# A crystal with the wanted volume per atom among crystals that contain arsenic

We looked for a crystal with a volume per atom of 28.064 Å³, give or take 0.600 Å³, among 15 crystals that contain arsenic. Candidates were calculated one by one with GFN1-xTB in tblite 0.8.0.

The candidates and their known values of mean atomic mass are listed below.

```
candidate    structure  mean atomic mass (u)
AlGaAsP            R3m                    51
Al5GaAs3P3        P31m                    44
B4SbAsP2            Cm                    38
Al3Ga3SbAs5         Cm                    66
GaIn2AsP2        I-4m2                    73
AlGa3As2P2        Pmm2                    56
BAs              P-6m2                    43
In6SbAs2P3        P3m1                    88
AlIn3AsP3         P3m1                    67
In6SbAs2P3       P-4m2                    88
Al3Ga2InAs6         Cm                    65
B5As4N             R3m                    37
Ga4SbAsP2        I-42m                    67
B3AsP2            Imm2                    28
Ga2In2AsN3        Pmm2                    61
```

For crystals that contain arsenic, earlier results point to a rule: a higher mean atomic mass usually means a larger volume per atom. That guides the choice of candidates. The search begins with B5As4N, at 11.774 Å³. Too low. We move to a higher mean atomic mass and try In6SbAs2P3 (P3m1) (88 u), which gives 28.158 Å³. So this is the crystal we were looking for.